Band gap of Si2GeSn3N8 (Pm) as a function of share of Sn replaced by Zr

We seek the share of Sn replaced by Zr at which Si2GeSn3N8 (Pm) has a band gap of 1.530 eV, to within 0.020 eV. The band gap is calculated with PBEsol using GPAW. Consider only 0, 33.3, 66.7 and 100 %, since runs at any other setting are not possible here.

At 100 %, the calculation yields 1.650 eV.

At the outermost setting the value is too high. The remaining candidates all lie on one side, and the next is 33.3 %. This run gives 1.364 eV.

The line through the two most recent results meets the target at roughly 72 %. Rounded to an available setting, this is 66.7 %, giving 1.522 eV.

The result is within the tolerance of the target value, so no further run is needed. The search took three runs.